Which of 10 crystals of space group Pm has a degree of spin polarisation near the Fermi level within 2.0 % of 9.9 %? Candidates are calculated one by one with PBE in GPAW. Earlier calculations provide the mean nearest-neighbour distance of all candidates. They are collected in the table below.

| candidate | mean nearest-neighbour distance (Å) |
|---|---|
| Fe3Mo3GeSn | 2.60 |
| Ti2Al2Cu3Ag | 2.56 |
| Fe3NiB4 | 1.96 |
| Ta2NbV2CrC4 | 2.08 |
| GaFe3Mo3Ge | 2.60 |
| Co4Si3Ge | 2.30 |
| Co2Ni2PtSi3 | 2.33 |
| Hf3MoSi4 | 2.57 |
| Nb2FeCoS2 | 2.35 |
| Fe3CoB4 | 1.96 |

The candidates are crystals of space group Pm. For such crystals of space group Pm, earlier results link a larger mean nearest-neighbour distance with a lower degree of spin polarisation near the Fermi level in most cases. The choice relies on this link.

The first candidate is Fe3CoB4, with a degree of spin polarisation near the Fermi level of 70.8 %.

Since the value is above the target, a crystal with a larger mean nearest-neighbour distance is chosen next. This is GaFe3Mo3Ge (2.60 Å), which gives 0.5 %.

On a linear estimate, the target corresponds to a mean nearest-neighbour distance of about 2.51 Å. Among the candidates not yet tried, Ti2Al2Cu3Ag is closest with 2.56 Å. Its result is 4.6 %.

Since the value is below the target, a crystal with a smaller mean nearest-neighbour distance is chosen next. This is Nb2FeCoS2 (2.35 Å), which gives 10.4 %.

With this result the target of 9.9 % is met, and the search stops after four runs.